**Screening of crystals of two elements for a given band gap**

Which of 10 crystals of two elements has a band gap of 1.82 eV, within 0.30 eV? Candidates are run in turn with PBEsol in GPAW 26.7.0. All structures were first relaxed with HSE06 and then used as input.

The known mean atomic mass of each candidate is listed below.

```
candidate     structure  mean atomic mass (u)
ZnO            wurtzite                  40.7
Li2O       antifluorite                  10.0
CaF2           fluorite                  26.0
SiC              P6_3mc                  20.0
SnO2              I-42d                  50.2
GeO2              I-42d                  34.9
SiS2              I-42d                  30.7
BeO            P4_2/mnm                  12.5
TeO2           P4_12_12                  53.2
CdSe           wurtzite                  95.7
```

The choice of candidates follows a trend seen earlier for crystals of two elements. Where the mean atomic mass is higher, the band gap is mostly smaller.

The search begins with ZnO, for which the result is 0.67 eV. Since the result is below target, CaF2 is chosen for its lower mean atomic mass of 26.0 u. It gives 7.05 eV. The last two results, joined by a straight line, point to a mean atomic mass of roughly 38.1 u. Next: GeO2 (34.9 u), result 4.18 eV. Search closed without a match. From the results so far and the rule guiding the search, the wanted crystal should have a mean atomic mass between 34.9 u and 40.7 u, yet none of the untried candidates falls in that range. The closest result was that of ZnO, at 0.67 eV.